### Finding the share of S replaced by Se at which Na5InS4 (P2_1/m) reaches a set density

Target: a density of 3.373 g/cm³ for Na5InS4 (P2_1/m), with a tolerance of 0.040 g/cm³. The setting to vary is the share of S replaced by Se, and the calculations use PBEsol in VASP 6.6.1. The settings available for the runs are 0, 37.5, 50, 87.5 and 100 %, and no others.

The search opens with a run at 0 %, which gives 2.597 g/cm³. The value from the first run, made at the extreme setting, is too low. With only one direction left, we take 37.5 % next. The result is 2.954 g/cm³. A linear estimate based on the last two runs gives 82 %. Next is 87.5 %, the closest available setting, with a result of 3.394 g/cm³. This meets the target of 3.373 g/cm³ within the tolerance. The search is complete.

The table below lists all runs described above, in the order in which they were made.

| share replaced (%) | density (g/cm³) |
|---|---|
| 0 | 2.597 |
| 37.5 | 2.954 |
| 87.5 | 3.394 |